At which biaxial strain in the (0001) plane does the strain normal to the plane of CaZn2P2 (P-3m1) come to 0.6 %? We accept results within 0.1 %. The calculations use PBEsol+D3(BJ) in GPAW 26.7.0. Only the following settings are possible for the runs: -2, -1, +1 and +2 %.

The first run is at +1 %. It gives −0.6 %. It is known that a crystal that is stretched in a plane usually gets thinner across it. The current value is too low, so the next setting was −2 %. This run gave 1.2 %. Fitting a straight line to the last two runs, we expect the target at about −1.0 %. We run at −1 %, as close as we can get. The result is 0.6 %. This result is within the tolerance. The search took three runs in total.